The biaxial strain in the (0001) plane required for a target volume per atom of SiC (P6_3mc)

The volume per atom of SiC (P6_3mc) should reach 10.34 Å³, within 0.05 Å³. The biaxial strain in the (0001) plane needed for this is found from non-SCC DFTB calculations in DFTB+. Calculations are available only at the following settings: -2.4, -1.2, 0, +1.2 and +2.4 %.

The search begins at -2.4 %, with a result of 10.11 Å³.

Because stretching a crystal usually gives it more volume and the value so far is too low, -1.2 % is the setting to try next. It gives 10.32 Å³.

The result meets the target of 10.34 Å³ within the tolerance, so no further run is needed. The search took two runs.